My aim was to find a crystal among 8 crystals of two elements with a heat capacity at 300 K of 23.6 J/(K·mol of atoms), allowing a deviation of 0.3 J/(K·mol of atoms). Each candidate was calculated separately with PBEsol in VASP 6.6.1.

I started from earlier calculations of the mean nearest-neighbour distance, which I collected for all candidates in this table:

| candidate | structure | mean nearest-neighbour distance (Å) |
|---|---|---|
| CuSe2 | Pa-3 | 2.4182 |
| Si7C | P3m1 | 2.1789 |
| Al4Cu | I4/mmm | 2.6837 |
| SrH2 | fluorite | 2.5108 |
| LiCu | P4/mmm | 2.5121 |
| Rb2Se | antifluorite | 3.4449 |
| GeO2 | I-42d | 1.7539 |
| CaAg3 | Cu3Au type | 3.0355 |

For crystals of two elements, earlier results suggest that the heat capacity at 300 K is mostly higher when the mean nearest-neighbour distance is larger. I used this rule to pick candidates.

The search started with Rb2Se, whose heat capacity at 300 K turned out to be 25.5 J/(K·mol of atoms). To bring the result down, I went to Al4Cu, which has a smaller mean nearest-neighbour distance (2.6837 Å). Its result was 23.8 J/(K·mol of atoms). I took this crystal as the answer, having made two runs.